For WO3 (P6/mmm), the question was at which share of W replaced by Mo its Young's modulus would equal 262 GPa, to within 1 GPa. Runs with PBE in the unnamed plane-wave code were made to answer it. The calculations were restricted to the settings 0, 33.3, 66.7 and 100 %, and no other values were accessible.

A first run was made at 33.3 % and gave 272 GPa. The value lay above the target, but one run did not indicate the direction of change. A second run at 100 % gave 252 GPa. A linear estimate from the last two runs put the target at about 67 %, so the next run was made at the nearest available setting, 66.7 %. It gave 262 GPa. This met the target within the tolerance, which concluded the search.